Aim: to find which of 12 crystals that contain indium has a maximum zone-centre phonon frequency without LO shift of 612.27 cm⁻¹, within 20.00 cm⁻¹. The maximum zone-centre phonon frequency without LO shift is calculated with SevenNet-l3i5 in SevenNet, one candidate at a time.

Earlier calculations give the following values of volume per atom for the candidates.

```json
[
  {"candidate": "AlGaIn3As5", "structure": "Cm", "volume per atom (Å³)": 27.2},
  {"candidate": "InNiAg2Au", "structure": "R3m", "volume per atom (Å³)": 17.7},
  {"candidate": "Cr2In", "structure": "I4/mmm", "volume per atom (Å³)": 14.5},
  {"candidate": "CaAl2In2", "structure": "Imm2", "volume per atom (Å³)": 24.7},
  {"candidate": "InAu2", "structure": "P6_3/mmc", "volume per atom (Å³)": 19.7},
  {"candidate": "MgGaIn2", "structure": "I-4m2", "volume per atom (Å³)": 23.5},
  {"candidate": "GaIn2BiO6", "structure": "R3", "volume per atom (Å³)": 13.3},
  {"candidate": "Na3Ga2In3N6", "structure": "P-6", "volume per atom (Å³)": 15.0},
  {"candidate": "ScZn2InO5", "structure": "P6_3/mmc", "volume per atom (Å³)": 13.0},
  {"candidate": "Al2Ga3InN6", "structure": "Pm", "volume per atom (Å³)": 12.0},
  {"candidate": "ScGaInN3", "structure": "I4mm", "volume per atom (Å³)": 11.6},
  {"candidate": "GaInAsP", "structure": "R3m", "volume per atom (Å³)": 25.1}
]
```

Among crystals that contain indium, earlier calculations indicate that a larger volume per atom usually goes with a lower maximum zone-centre phonon frequency without LO shift, and the search is guided accordingly.

MgGaIn2 is calculated first, giving a maximum zone-centre phonon frequency without LO shift of 150.98 cm⁻¹. This is too low, so a crystal with a smaller volume per atom is taken next: ScGaInN3, with 11.6 Å³. It gives 601.72 cm⁻¹. That identifies the crystal in question, and the search stops here.